Choosing the strain along [0001] under uniaxial stress at which BaBiO3 (R-3) attains a required band gap

We want the strain along [0001] under uniaxial stress at which BaBiO3 (R-3) has a band gap of 0.53 eV, within 0.01 eV. To find it, runs are made with r2SCAN+D4 in VASP 6.6.1. Before these calculations, the structures were relaxed with HSE06. Runs are possible at -3, -2, -1 and 0 % and at no other settings.

The search starts at −1 %. The result there is 0.56 eV. This is above the target. With only one result, the direction is not yet known, so a second run at −3 % is needed. It yields 0.62 eV. A linear estimate from the last two runs puts the target at roughly 0.0 %. We therefore run at 0 %, the closest available setting, and obtain 0.53 eV. The result falls within the tolerance, so no further runs are needed. In all, three runs were made.